The question is which of 14 crystals that contain mercury has a volume per atom of 27.11 Å³, within 0.90 Å³. The volume per atom is calculated for one candidate at a time, with PBE in VASP.

We know the mean atomic mass of each candidate in advance. The table shows these values.

```
candidate	structure	mean atomic mass (u)
Hg2Pd	Pnnm	169.20
HgTe	P6/mmm	164.09
HgTe	wurtzite	164.09
KHgF2	P4/mmm	69.42
CdHg2Se3	I-4m2	125.08
HgPbH3	P4/mmm	82.16
NaBe6Hg	Fm-3m	34.71
Cd3Hg2S5	I-4m2	89.87
HgS	rock salt	116.33
Na2Hg2Se3	R-3m	97.72
BaHgI4	P-6	140.92
Hg2Se3	Pm-3m	127.62
Hg2H3	Pm-3m	80.84
HgSe2	P6/mmm	119.51
```

Among crystals that contain mercury, a higher mean atomic mass mostly goes with a larger volume per atom. Earlier results show this. We use it to choose the next candidate.

We start with HgTe (P6/mmm). The calculation gives 34.46 Å³. This result is too high. A crystal with a lower mean atomic mass is tried next. That is BaHgI4, with a mean atomic mass of 140.92 u. It gives 74.35 Å³. The value for BaHgI4 went away from the target. This contradicts the rule of thumb. The mean atomic mass is only part of the picture. The search goes on from here. Since the result is too high, the next candidate has a lower mean atomic mass. It is NaBe6Hg, whose mean atomic mass is 34.71 u. The calculation gives 11.84 Å³. A linear estimate from the last two results points to a mean atomic mass of about 60.66 u. The closest remaining candidate is KHgF2, with 69.42 u. Its result is 19.83 Å³. A linear estimate suggests a mean atomic mass of about 101.05 u. No remaining candidate is closer to this than Na2Hg2Se3, at 97.72 u. The calculation gives 28.48 Å³. Drawing a straight line through the two latest results gives a mean atomic mass of about 93.24 u. The nearest candidate left is Cd3Hg2S5, with a mean atomic mass of 89.87 u. Its result is 26.43 Å³. The value meets the target of 27.11 Å³. The search ends with this crystal.